Finding the biaxial strain in the (001) plane that gives LiAg2 (cubic Laves) the wanted density

So here's the problem: for LiAg2 (cubic Laves), what biaxial strain in the (001) plane gives a density of 6.27 g/cm³, to within 0.01 g/cm³? We'll work it out with PBE calculations in VASP 6.6.1. Runs exist for -2, -1, 0, +1 and +2 %. Those are the only settings we can pick from.

So first we try 0 %. That gives 6.22 g/cm³. The current value is too low. It is known that stretching a crystal usually lowers its density. Following that, the next setting is -1 %, with a result of 6.27 g/cm³. This is close enough to the target of 6.27 g/cm³, and we can stop.